Setting the pressure to obtain a given band gap for SrSnO3 (I4/mcm)

For SrSnO3 (I4/mcm), we search for the pressure that gives a band gap of 2.294 eV, within 0.020 eV, using PBEsol as implemented in GPAW. We compute this quantity only at 0, 1.5, 3 and 6 GPa.

Starting at 0 GPa, we obtain a value of 1.911 eV. The search starts at one end of the range, where the value turns out too low. The remaining settings all lie on one side, and the run with 1.5 GPa returns 2.015 eV. Drawing a straight line through the two latest results places the target at about 5.5 GPa. At the nearest setting, 6 GPa, we find 2.308 eV. This run satisfies the tolerance and completes the search.